The task was to set the biaxial strain in the (0001) plane so that SnC (wurtzite) had a band gap of 0.82 eV, within 0.01 eV. Calculations with PW91 in FLEUR MaX-R8.1 answered it. The crystal structures had been relaxed with PBE before these calculations. We could run the calculations at -0.75, 0, +0.75 and +1.5 % and at no other settings.

First we tried 0 %. That gave 0.78 eV.

The result fell short. We needed a second point, so we ran at +1.5 %. The value was 0.69 eV.

We drew a straight line through the last two results. It hit the target near −0.67 %. We ran the closest setting, −0.75 %, and got 0.81 eV.

This lay within the tolerance of the target, so we stopped.